Which biaxial strain in the (11-20) plane brings RbYS2 (R-3m) to the desired mean nearest-neighbour distance

The task was to determine the biaxial strain in the (11-20) plane that brings the mean nearest-neighbour distance of RbYS2 (R-3m) to 2.887 Å within 0.002 Å. I used PBEsol in SIESTA for this. The calculations can only be carried out at -2, -1, 0, +1 and +2 %, so the answer is limited to these settings.

The first run, at 0 %, gave 2.882 Å. With the result too low, I relied on the fact that stretching a crystal usually moves its atoms apart. That points towards +2 %, which gave 2.894 Å. Drawing a straight line through the last two results, one arrives at about +0.8 %. The closest setting available is +1 %, and it gave 2.887 Å. With this result the target is met within the tolerance, after three runs.